### Selection of a crystal by formation energy from crystals of space group P-3m1

To find which of 15 crystals of space group P-3m1 reaches a formation energy of −1.26 eV/atom to within 0.10 eV/atom, candidates were calculated in turn using MACE-MPA-0 as implemented in MACE 0.3.16.

The table below lists the candidates together with their volume per atom, taken from earlier calculations.

| candidate | volume per atom (Å³) |
|---|---|
| GaInBi2O6 | 15.29 |
| HfTi2CN2 | 10.52 |
| Cd3Se2S | 22.72 |
| Ce2ZrO6 | 12.83 |
| ZrHfVN3 | 10.88 |
| GeSn2Te3 | 30.72 |
| ScGa3Cu4O8 | 11.96 |
| Mn3CdTe4 | 25.82 |
| CoCu2Ag3Sn6 | 21.15 |
| SrSi2Pb2 | 28.74 |
| SrAl2Si2 | 22.55 |
| Li2AlRhO4 | 11.27 |
| BaSr2Pb3O9 | 16.02 |
| Y3Ti2AlO9 | 11.32 |
| CuAuSn2 | 21.63 |

Among crystals of space group P-3m1, a larger volume per atom has in earlier results mostly gone with a higher formation energy, which served as a guide in choosing the next candidate. The initial candidate, ZrHfVN3, has a calculated formation energy of −1.50 eV/atom. As the value is below the target, ScGa3Cu4O8 is chosen next for its larger volume per atom of 11.96 Å³, and it gives −1.71 eV/atom. The result for ScGa3Cu4O8 moved away from the target, contrary to the rule of thumb, which shows that the volume per atom is not the only factor. Since the value falls short of the target, the next candidate is GaInBi2O6, whose volume per atom is larger at 15.29 Å³. Its result is −1.24 eV/atom. This crystal is therefore the one that was sought, and the search ended there.